The aim is to find the strain along [001] under uniaxial stress at which the volume per atom of Al3As2P (I-4m2) reaches 21.67 Å³, within 0.01 Å³. Calculations with GFN1-xTB in tblite 0.8.0 are used to answer this. Runs can be carried out at 0, +1.2, +2.4 and +3.6 %, and at no other settings.

At 0 %, the initial calculation yields 21.53 Å³.

It is known that stretching a crystal usually gives it more volume. With the current value too low, the search therefore continues at +1.2 %, where the result is 21.60 Å³.

A linear estimate based on the last two results gives about +2.4 %. At +2.4 %, the nearest available setting, the value is 21.67 Å³.

Since the target of 21.67 Å³ is met within the tolerance, the search stops here.

The runs described above are listed below in the order in which they were carried out.

| strain (%) | volume per atom (Å³) |
|---|---|
| 0 | 21.53 |
| 1.2 | 21.60 |
| 2.4 | 21.67 |